## Finding the biaxial strain in the (0001) plane that gives AlCuO2 (P6_3/mmc) the wanted minimum direct gap

At which biaxial strain in the (0001) plane does the minimum direct gap of AlCuO2 (P6_3/mmc) reach 2.480 eV, within 0.008 eV? I answer this question with PBEsol+D3(BJ) calculations in the unnamed plane-wave code. I can only run the calculation at the following settings: -1.2, 0, +1.2 and +2.4 %.

At 0 % the calculation gives 2.464 eV. That is too low, and a single run does not tell me which way to go, so I make a second run at +1.2 %. It gives 2.505 eV. Neither 0 % nor +1.2 % gives a result within the tolerance, although the target of 2.480 eV lies between them and no setting is available in between. The closest is 0 % with 2.464 eV. Interpolating linearly, I estimate that the target is reached at about +0.5 %.